TaNb3P4 (C2): volume per atom as controlled by strain along [100] under uniaxial stress

Using r2SCAN in VASP 6.6.1, the strain along [100] under uniaxial stress was adjusted from run to run to bring the volume per atom of TaNb3P4 (C2) to 16.05 Å³, within 0.01 Å³. The available settings are limited to 0, +0.75, +1.5 and +2.25 %.

The first run, at 0 %, gives 15.87 Å³.

The value so far is too low. Since stretching a crystal usually gives it more volume, the next run used +0.75 %, which gave 15.94 Å³.

A straight line through the last two runs reaches the target at about +1.93 %. The nearest available setting is +2.25 %, which gives 16.08 Å³.

With +0.75 % and +2.25 % on either side of the target, +1.5 % is chosen in between, yielding 16.01 Å³.

The settings +1.5 % and +2.25 % are adjacent, and their results bracket 16.05 Å³. Neither is close enough, so no setting is accepted. The nearest result is 16.08 Å³, from +2.25 %, and a straight line between the two points crosses the target at about +1.93 %.